# Searching crystals with the rock-salt structure for a chosen density of states near the Fermi level

Which of 11 crystals with the rock-salt structure has a density of states near the Fermi level of 0.730 states/eV per atom, within 0.030 states/eV per atom? To find out, we calculate the density of states near the Fermi level with WC+SOC in Elk 10.4.9, one candidate at a time. For the geometry, an earlier relaxation with PBEsol was used.

Each candidate's mean atomic mass is known in advance, as the table shows:

```
candidate  mean atomic mass (u)
InTe                      121.2
AlTe                       77.3
TiC                        29.9
RhTe                      115.3
ZnTe                       96.5
MnTe                       91.3
ScN                        29.5
HfC                        95.3
LuN                        94.5
BiTe                      168.3
LaTe                      133.3
```

Among crystals with the rock-salt structure, a higher mean atomic mass has mostly gone together with a higher density of states near the Fermi level in earlier results. That helps decide which candidate to try.

The search begins with AlTe, giving 0.439 states/eV per atom. The result is below the target, so we turn to a crystal with a higher mean atomic mass, namely RhTe (115.3 u), which gives 0.742 states/eV per atom. That matches the target of 0.730 states/eV per atom, so this crystal is the one the search was after.